### Adjustment of pressure to obtain a given volume per atom in ReO3 (ReO3 type)

At which pressure does the volume per atom of ReO3 (ReO3 type) come to 12.7 Å³, within a tolerance of 0.1 Å³? This is established through calculations with SevenNet-0 using SevenNet. Calculations can be performed only at the following settings: 0, 5, 10, 15 and 20 GPa.

A first calculation is carried out at 0 GPa and returns 13.6 Å³. It is known that pressure lowers the volume per atom. As the value at this stage is too high, the search proceeds to 5 GPa, which gives 13.4 Å³.

The last two runs, joined by a straight line, indicate the target at roughly 22.5 GPa. The closest setting that can be used is 20 GPa, where the result is 12.7 Å³. The target is thereby reached within the tolerance, and the search closes after three runs.